The question considered here is which strain along [100] under uniaxial stress brings the volume per atom of LaYAl2O6 (Imm2) to 10.605 Å³, to within 0.010 Å³. It is answered by calculations in VASP with r2SCAN. Runs were possible at -1.6, -0.8, 0, +0.8 and +1.6 % only, and the discussion below is confined to these settings.

The first calculation, at 0 %, gives 10.536 Å³. At +0.8 %, the calculation gives 10.585 Å³. This setting was selected because the preceding value was too low and because stretching a crystal usually gives it more volume. Proceeding in the same direction, as the last step was insufficient, the next run at +1.6 % yields 10.635 Å³. A linear interpolation between the results for +0.8 % and +1.6 % suggests that the target of 10.605 Å³ would be reached at approximately +1.12 %. These two settings are neighbours, however, and neither yields a result within the tolerance, so the search ends without a match. The closer of them is +0.8 %, with 10.585 Å³.